Picking a crystal from point defects in crystals that contain cadmium by its defect formation energy

This search aims to find which of 13 point defects in crystals that contain cadmium reaches a defect formation energy of 0.52 eV, to within 0.10 eV. The calculations use PET-OMAD-S in UPET 0.3.1, one crystal after another. Each candidate's maximum shift of a host atom has been calculated before, and those values are collected below.

```
candidate    crystal structure                                                                 defect  max. shift of a host atom (Å)
Zn3CdHg3Te7                R3m                      Hg-on-Zn antisite (site 3 of 3), cell of 42 atoms                            0.1
Cd4SeS3                   P3m1                              S vacancy (site 3 of 3), cell of 31 atoms                            0.8
Zn5Cd                    P-6m2                                           Cd vacancy, cell of 23 atoms                            0.1
Mg4ZnCdAs4                  P1      Cd-on-As antisite (next to 1 Cd, 4 Mg and 2 Zn), cell of 30 atoms                            0.4
ZnCdSeS                   Pmm2  S vacancy, +0.75% biaxial strain in the (100) plane, cell of 31 atoms                            0.7
MgCdAg2                Heusler                                    Cd-on-Ag antisite, cell of 32 atoms                            0.1
Zn3Cd3Te4S2               P3m1                      Te-on-S antisite (next to 4 Cd), cell of 36 atoms                            0.3
CdPb2SeS2                 P3m1                             S vacancy (next to 6 Pb), cell of 23 atoms                            0.2
MgCdS2                    P3m1                                       S interstitial, cell of 37 atoms                            1.1
CdAg3                 P6_3/mmc                                    Ag-on-Cd antisite, cell of 24 atoms                            0.0
Zn7CdS8                   P3m1                              S vacancy (site 8 of 8), cell of 47 atoms                            0.9
CdHg2Te3                  P3m1                     Cd-on-Te antisite (next to 4 Hg), cell of 24 atoms                            0.2
SrCd                 CsCl type                                       N interstitial, cell of 33 atoms                            0.3
```

Earlier results for point defects in crystals that contain cadmium offer a useful guide: among them, a larger maximum shift of a host atom mostly goes with a higher defect formation energy. That pattern shapes the choice of which candidate to try.

To start with, the Cd-on-As antisite in Mg4ZnCdAs4 is calculated and gives 1.95 eV.

That is too high, so the next candidate should have a smaller maximum shift of a host atom: the Hg-on-Zn antisite in Zn3CdHg3Te7, with 0.1 Å. It gives 0.45 eV.

The result sits close enough to the target to settle the matter, and the search ends with this crystal after two runs.